Question: at which biaxial strain in the (0001) plane does the mean nearest-neighbour distance of CoNi2Cu2 (R3m) reach 2.4857 Å, within 0.0007 Å? Calculations with PBE in VASP are used to answer it. Only the settings -0.5, 0, +0.5 and +1 % are accessible to the calculations.

The first run, at +0.5 %, gives 2.4906 Å. The current value is too high. Since stretching a crystal usually moves its atoms apart, the next run moves to 0 %, which gives 2.4861 Å. This is within the tolerance of the target, and the search stops after two runs.